Goal: the biaxial strain in the (0001) plane at which the product of resistivity and mean free path of Ru (hcp) reaches 4.33 ×10⁻¹⁶ Ω m², within 0.01 ×10⁻¹⁶ Ω m². Calculations with PBEsol in VASP answer this. The available settings are limited to -3, -2, -1 and 0 %.

The first run, at 0 %, gives 4.60 ×10⁻¹⁶ Ω m². Result of the first run: too high, at the end of the range of settings. The search therefore continues on the one remaining side, with -2 %, which gives 4.40 ×10⁻¹⁶ Ω m². By a straight line through the last two points, the target lies near -2.7 %. At -3 %, the closest available, the result is 4.33 ×10⁻¹⁶ Ω m². The result meets the target of 4.33 ×10⁻¹⁶ Ω m² within tolerance, and the search is complete.